Tuning the minimum direct gap of BaHgF4 (R-3m) by pressure

At what pressure is the minimum direct gap of BaHgF4 (R-3m) equal to 5.32 eV, within 0.01 eV? We answer with PBE0@PBE runs in GPAW. A separate method, PBEsol, was used to relax the structures first. Only the settings 0, 2, 4 and 8 GPa can be used for runs.

Run 1, at 0 GPa, gives 5.27 eV.

Since the first run sat at the end of the range and came out too low, the search can move in one direction only. Step: 4 GPa, giving 5.36 eV.

Drawing a straight line through the last two points puts the target near 2.2 GPa. We run the nearest setting, 2 GPa, and get 5.32 eV.

This lies within the tolerance, so the search ends after three runs.